We looked for a crystal with a band gap of 1.8 eV, give or take 0.2 eV, among 13 crystals of four elements. Candidates were calculated one by one with HSE06@PBE in GPAW. Before these calculations, all structures had been relaxed with PBEsol. The mean atomic mass is already known for every candidate and is listed below.

\begin{tabular}{lrr}
\hline
candidate & structure & mean atomic mass (u) \\
\hline
InTlBrCl & P4mm & 108.64 \\
Ga4SbAsP2 & Pmm2 & 67.19 \\
Ba2TaGaO6 & P4/mmm & 62.13 \\
Cd2GeSnO6 & R3 & 51.22 \\
Y2HfSiO7 & Cm & 45.13 \\
BaSrZr2O6 & I-42m & 50.34 \\
Ge2PbTe2Se & P3m1 & 114.44 \\
SrCaBrN & P2/m & 55.40 \\
CsNaPb2I6 & P4/mmm & 133.17 \\
AlIn4SbP4 & I-4 & 73.19 \\
YGaInN3 & C2/m & 52.58 \\
NaCdHBr2 & Pmmm & 59.24 \\
Zn2GaInO5 & P6\_3/mmc & 43.92 \\
\hline
\end{tabular}

In earlier results for crystals of four elements, the ones with a higher mean atomic mass have mostly had a smaller band gap. We use this to pick the next candidate.

1. A first calculation for Y2HfSiO7 gives a band gap of 6.4 eV.
2. The result is above the target, so the next candidate should have a higher mean atomic mass. CsNaPb2I6, with 133.17 u, comes out at 1.7 eV.

That matches the target of 1.8 eV, so the search ends here.